**Searching among crystals of space group Cmc2_1 for a set value of minimum direct gap**

The goal is to find, among 9 crystals of space group Cmc2_1, a crystal with a minimum direct gap of 2.214 eV. A deviation of 0.060 eV is accepted. The minimum direct gap of each candidate is computed separately with PBE in CP2K. Structural relaxation was done separately, using PBEsol.

The known mean atomic mass of each candidate is given in the following table.

```
candidate,mean atomic mass (u)
Cs2Te3,129.72
GeSb2O5,49.52
Cs2S3,72.40
Ti2N2O,27.95
Li2PbO3,44.85
Al2InN3,35.13
YAl2N3,30.82
Rb2S3,53.42
Cs2Se3,100.55
```

Earlier results indicate a rule for crystals of space group Cmc2_1. Those with a higher mean atomic mass mostly show a smaller minimum direct gap. The search relies on this rule. The first candidate is Rb2S3. Its minimum direct gap comes out as 1.385 eV. The result falls short of the target. So we choose Ti2N2O, whose mean atomic mass is lower at 27.95 u. Its result is 2.203 eV. This matches the target of 2.214 eV within the tolerance. It is the crystal that was sought.